Calculations with PBE, run in CP2K 2026.2, are used to find the shear strain between [11-20] and [1-100] at which Nb2CO (P-6m2) has a mean nearest-neighbour distance of 2.242 Å to within 0.001 Å. Runs can be performed only at 0, +1.5, +3 and +4.5 %.

Starting at +3 % gives 2.248 Å. This lies above the target, and one point gives no direction. A second run at +1.5 % returns 2.254 Å.

From the last two runs, a linear estimate places the target at roughly +4.5 %. The run at +4.5 %, the nearest setting, yields 2.242 Å. That meets the target of 2.242 Å within the tolerance, and the search stops after three runs.